**Screening of films with (111) faces for a target electron affinity**

The aim of this search is to identify, among 12 films with (111) faces, one whose electron affinity equals 3.26 eV to within 0.10 eV. Each candidate was calculated individually with VASP 6.6.1 at the r2SCAN level. The structures employed here were taken from earlier relaxations performed with PBE.

The following table lists, for each candidate, the band gap established in earlier calculations.

```json
[
  {"candidate": "Ca2HF3(111)", "crystal structure": "–", "film": "13 Å, H at the surface", "band gap (eV)": 5.10},
  {"candidate": "Si3H(111)", "crystal structure": "–", "film": "10 Å, H-capped, H at the surface", "band gap (eV)": 1.37},
  {"candidate": "Rb2TeCl6(111)", "crystal structure": "Fm-3m", "film": "18.3 Å", "band gap (eV)": 2.93},
  {"candidate": "Si(111)", "crystal structure": "diamond", "film": "18.9 Å, H-capped", "band gap (eV)": 1.07},
  {"candidate": "Sr3Cl2F4(111)", "crystal structure": "–", "film": "10 Å, Cl at the surface", "band gap (eV)": 5.86},
  {"candidate": "K2PdCl6(111)", "crystal structure": "Fm-3m", "film": "5.7 Å", "band gap (eV)": 1.70},
  {"candidate": "BaF2(111)", "crystal structure": "fluorite", "film": "14.5 Å", "band gap (eV)": 6.85},
  {"candidate": "Sr3H4Cl2(111)", "crystal structure": "–", "film": "10 Å, Cl at the surface", "band gap (eV)": 2.44},
  {"candidate": "Cs2TeCl6(111)", "crystal structure": "Fm-3m", "film": "6.2 Å", "band gap (eV)": 3.11},
  {"candidate": "YB6(111)", "crystal structure": "Pm-3m", "film": "4.7 Å", "band gap (eV)": 0.22},
  {"candidate": "Mg2Sn(111)", "crystal structure": "–", "film": "12 Å, Mg at the surface", "band gap (eV)": 0.45},
  {"candidate": "Ca2ClF3(111)", "crystal structure": "–", "film": "13 Å, Cl at the surface", "band gap (eV)": 6.01}
]
```

Earlier results for films with (111) faces show that those with a larger band gap mostly have a smaller electron affinity, and this trend was used to guide the choice of candidates.

We began with Si3H(111), obtaining an electron affinity of 3.62 eV. Since the result is too high, a candidate with a larger band gap was selected, namely Sr3H4Cl2(111) (2.44 eV), which gives 4.30 eV. Contrary to the expected trend, Sr3H4Cl2(111) moves the result away from the target, so the band gap cannot be the sole guide. As the result exceeds the target, we turned to Ca2HF3(111), whose band gap is larger (5.10 eV). The calculated value is 1.17 eV. Joining the last two points by a straight line suggests a band gap of roughly 3.32 eV. We therefore calculated Cs2TeCl6(111) (3.11 eV), the closest of those left, obtaining 3.19 eV. This crystal meets the requirement, and no further candidates were examined.